# Effect of strain along [0001] under uniaxial stress on the volume per atom of MgGeN2 (P3m1)

The aim is the strain along [0001] under uniaxial stress giving MgGeN2 (P3m1) a volume per atom of 12.707 Å³, within 0.020 Å³, found by MACE-MPA-0 calculations in MACE. The computed data cover only the settings -1.5, 0, +1.5 and +3 %.

The search starts at 0 %, with 12.499 Å³.

The value so far is too low. Since stretching a crystal usually gives it more volume, the next run uses +1.5 %, which gives 12.607 Å³.

A linear estimate places the target at about +2.9 %. The run at the nearest setting, +3 %, yields 12.721 Å³.

The target of 12.707 Å³ is thus met within the tolerance.